## Crystals of three elements screened for maximum zone-centre phonon frequency without LO shift

Which of 13 crystals of three elements has a maximum zone-centre phonon frequency without LO shift of 536.11 cm⁻¹ within 30.00 cm⁻¹? Candidates are calculated one after the other with PBE in VASP. Values of mean nearest-neighbour distance for each candidate, from earlier calculations, are listed below.

| candidate | structure | mean nearest-neighbour distance (Å) |
|---|---|---|
| TiCrC2 | P4/mmm | 2.08 |
| Mg2In2O5 | P6_3/mmc | 2.04 |
| HfSiO4 | I4_1md | 1.82 |
| Al3InN4 | P3m1 | 1.92 |
| Nb4CN3 | Pm-3m | 2.22 |
| TiPtSi2 | P4/mmm | 2.68 |
| CsMgF3 | cubic perovskite | 2.30 |
| MgNi3Si | Pm-3m | 2.29 |
| CaZnF4 | P4/mmm | 2.27 |
| Mg2MnIn | Heusler | 2.97 |
| ZnSiN2 | R3m | 1.79 |
| Sc3SnB | Pm-3m | 2.52 |
| HfSi2O6 | C2 | 1.67 |

In earlier results for crystals of three elements, mean nearest-neighbour distance and maximum zone-centre phonon frequency without LO shift mostly change in opposite directions. Candidates are chosen accordingly.

The search starts with Mg2MnIn, which gives 216.33 cm⁻¹. Too low. Moving to a smaller mean nearest-neighbour distance, the next run is Sc3SnB (mean nearest-neighbour distance 2.52 Å), with a result of 471.49 cm⁻¹. Fitting a straight line to the last two points, the target corresponds to a mean nearest-neighbour distance near 2.41 Å. CsMgF3, at 2.30 Å, is the nearest candidate left and yields 293.18 cm⁻¹. The result for CsMgF3 does not follow the trend in mean nearest-neighbour distance. The search is continued with this in mind. Since the value is below the target, Al3InN4 is chosen next for its smaller mean nearest-neighbour distance of 1.92 Å. It yields 793.39 cm⁻¹. A straight line through the last two results puts the target at a mean nearest-neighbour distance of about 2.12 Å. Of the remaining candidates, TiCrC2 comes nearest (2.08 Å), and it gives 706.68 cm⁻¹. From a straight line through the two most recent results, the target lies at a mean nearest-neighbour distance of about 2.39 Å. The next run is therefore MgNi3Si (mean nearest-neighbour distance 2.29 Å), giving 524.18 cm⁻¹. This meets the target of 536.11 cm⁻¹, so the search ends with this crystal after six runs.